## Screening crystals that contain tantalum for a target mean nearest-neighbour distance

The workflow calculates the mean nearest-neighbour distance of 12 crystals that contain tantalum, one at a time. It stops when a result lies within 0.020 Å of 2.221 Å. The calculations use MACE-MPA-0 in MACE. The search uses the known mean atomic mass of each candidate, given below.

```
candidate   structure  mean atomic mass (u)
YScTa2O8          I-4                    52
HfTa3Cr2N6       Pmm2                    76
TaMnP2          P-3m1                    74
TaSbO5           I4mm                    55
TaVN2            Pmm2                    65
Hf3Ta5N8         Amm2                    97
Ta2Fe2BiSb      P-4m2                   134
Sr2CaTa3O9     P4/mmm                    60
TaNb4N5          R-3m                    62
TaS            I4_1md                   107
TiTaN          P4/nmm                    81
Sc2TaNbO8          P1                    41
```

For crystals that contain tantalum, earlier results show a trend. Where the mean atomic mass is higher, the mean nearest-neighbour distance is mostly larger. The choice of candidates follows this trend.

Candidate one is TiTaN. It yields 2.131 Å. The value is too low. Hf3Ta5N8 is calculated next, because its mean atomic mass of 97 u is higher. The result is 2.218 Å. This crystal is the one that was looked for. The search ends here.